**Screening crystals of space group P4/mmm by density**

This search goes through 11 crystals of space group P4/mmm looking for a density of 8.8 g/cm³ within 0.2 g/cm³. The density of each candidate comes from a separate PBEsol calculation in VASP. Each candidate's mean atomic mass is available from the outset and is listed below.

```
candidate,mean atomic mass (u)
Fe6CoPt,73.64
YSc2InN4,43.71
CdFeCo2,71.53
Ca2HfPbO6,56.18
FeW,119.84
Y2PBr3,74.75
SrLi2TaNbO7,40.61
MnAl2Ni,41.90
CsLiTa2O6,59.77
BaMgSn2O6,49.50
Y2PCl3,52.52
```

For crystals of space group P4/mmm, earlier calculations suggest that mean atomic mass and density tend to rise together. The choice of the next candidate follows this trend. To begin, we calculate FeW and obtain 14.8 g/cm³. Above target. Going to a lower mean atomic mass, we calculate Fe6CoPt (73.64 u) and get 10.4 g/cm³. A linear estimate from the last two results points to a mean atomic mass of roughly 56.84 u. We take Ca2HfPbO6, at 56.18 u the nearest one left, and obtain 6.7 g/cm³. Drawing a straight line through the two latest results, we expect the target near a mean atomic mass of 66.09 u. The closest remaining candidate is CdFeCo2 (71.53 u), which gives 9.4 g/cm³. That is too high, so we move to a crystal with a lower mean atomic mass: CsLiTa2O6, at 59.77 u. It gives 7.7 g/cm³. This is where the search stops. Judging by the results and the guiding rule, a matching crystal would have a mean atomic mass somewhere between 59.77 u and 71.53 u. Among the candidates not yet tried, none lies there. The closest result so far is 9.4 g/cm³, for CdFeCo2.